This workflow looks for the share of Zn replaced by Cu that brings the lattice parameter a of Zn4Te2SeS (Amm2) to 4.1606 Å, with a tolerance of 0.0020 Å. The calculations use PET-OMat-S in UPET. Only the settings 0, 6.25, 12.5 and 25 % can be computed.

At 0 %, the first calculation gives 4.1736 Å. The first run used the setting at one end of the available range, and its result was too high. Only settings on one side of it remain, so the next run uses 6.25 %, which gives 4.1670 Å.

From the last two runs, a linear estimate puts the target at about 12.3 %. The run is made at 12.5 %, the nearest available setting, and gives 4.1596 Å. That is close enough to the target of 4.1606 Å, and the search stops after three runs.